The aim here is to find the uniaxial strain along z at which SiO2 (rutile) has a band gap of 4.95 eV, within 0.03 eV, using PBEsol calculations in the unnamed code. No intermediate settings are available, as runs are limited to 0, +0.6, +1.2, +1.8, +2.4 and +3 %.

We start at +0.6 %, which gives 5.23 eV. This is too high, and one run does not show which way to go, so a second run is made at +2.4 %. It gives 4.85 eV. Drawing a straight line through the two most recent points suggests about +1.93 %. The closest setting that can be used is +1.8 %, yielding 4.97 eV. The run at +1.8 % gives 4.97 eV, which is close enough to 4.95 eV. In total, three runs were needed.